To find the crystal among 8 crystals of two elements whose volume per atom is 14.3 Å³, within 0.6 Å³, the candidates were calculated one by one with the unnamed code at the r2SCAN+rVV10 level. The mean atomic mass of every candidate is already known and is listed in the table below.

```
candidate             mean atomic mass (u)
PtS2 (CdI2 type)                      86.4
BN (P6_3/mmc)                         12.4
Sb2Te3 (tetradymite)                 125.3
BBi (zinc blende)                    109.9
WSi2 (P6_222)                         80.0
ZrS2 (CdI2 type)                      51.8
Be2C (antifluorite)                   10.0
PbS (CsCl type)                      119.6
```

Previous results for crystals of two elements reveal a tendency for a higher mean atomic mass to accompany a larger volume per atom, and the candidates were chosen with this in mind.

The first calculation was done for Sb2Te3, and the result is 32.8 Å³.

The value is above the target, so the search moves to a candidate with a lower mean atomic mass. This is Be2C, whose mean atomic mass is 10.0 u, and it gives 6.7 Å³.

A straight line through the last two results puts the target at a mean atomic mass of about 43.6 u. Of the remaining candidates, ZrS2 comes closest with 51.8 u, and it gives 22.8 Å³.

As this is too high, a crystal with a lower mean atomic mass was needed, so BN (mean atomic mass of 12.4 u) came next and gave 8.8 Å³.

Over four runs, no crystal with the desired properties turned up. According to the guiding rule and the values computed along the way, the mean atomic mass of the wanted crystal ought to lie between 12.4 u and 51.8 u, but none of the remaining candidates does. The nearest value we reached was BN's, at 8.8 Å³.